# Shear strain between [010] and [001] required for a target minimum direct gap in NaLaTi2O6 (Amm2)

Target: a minimum direct gap of 2.64 eV for NaLaTi2O6 (Amm2), within 0.01 eV. Parameter: shear strain between [010] and [001]. Method: AM05 in VASP 6.6.1. Geometry relaxation had been carried out with PBE and was not repeated here. Only the settings 0, +1.8, +3.6 and +5.4 % can be run.

The search starts at 0 %, with a result of 2.38 eV.

Because the first run was made at an end setting and gave a value below the target, the search can continue on one side only. The next run uses +3.6 % and gives 2.57 eV.

The linear estimate is +4.9 %. The next run is therefore at +5.4 %, and it gives 2.64 eV.

This is within the tolerance, and the search ends.